**Biaxial strain in the (0001) plane as a means to set the mean nearest-neighbour distance of Al2AsP (R3m)**

At which biaxial strain in the (0001) plane does the mean nearest-neighbour distance of Al2AsP (R3m) come to 2.391 Å, within 0.001 Å? This is answered with PBEsol in Quantum ESPRESSO 7.5. Values can be obtained at -1, -0.5, 0, +0.5 and +1 %, but not in between.

At -0.5 %, the first run gives 2.387 Å. The result so far is too low. Since stretching a crystal usually moves its atoms apart, the next setting is +0.5 %. It gives 2.396 Å. A straight line through the last two runs reaches the target at about -0.06 %. The nearest setting available is 0 %. It gives 2.391 Å. This meets the target of 2.391 Å within the tolerance. The search is complete.